Finding the thickness of a film with (010) faces that gives AlGa3As3P (Cm) the right ionisation energy

Calculations with PBEsol in VASP are used to track down the thickness of a film with (010) faces at which the ionisation energy of AlGa3As3P (Cm) comes to 5.166 eV, allowing a margin of 0.010 eV. Runs are available at 4, 6, 7.9 and 9.9 Å and at no other settings.

Starting at 6 Å, the calculation returns 5.188 eV. This result is above the target, and one run alone cannot show which way the setting should move, so the next run is made at 9.9 Å, giving 5.117 eV.

Since the results at 6 Å and 9.9 Å bracket the target, the search moves to 7.9 Å, in between them, and obtains 5.163 eV. That is within the tolerance, so the search ends there, after three runs.